Using VASP 6.6.1 with AM05, I determine at which pressure the density of Mo (bcc) is 10.62 g/cm³, to within 0.03 g/cm³. The protocol allows runs at 0, 5, 10 and 15 GPa and at no other settings.

Run 1 is at 0 GPa. It gives 10.46 g/cm³. The last run left the value too low. Given that pressure raises the density, the next setting should be 5 GPa. With it I get 10.64 g/cm³. This is close enough to 10.62 g/cm³, so no further run is needed.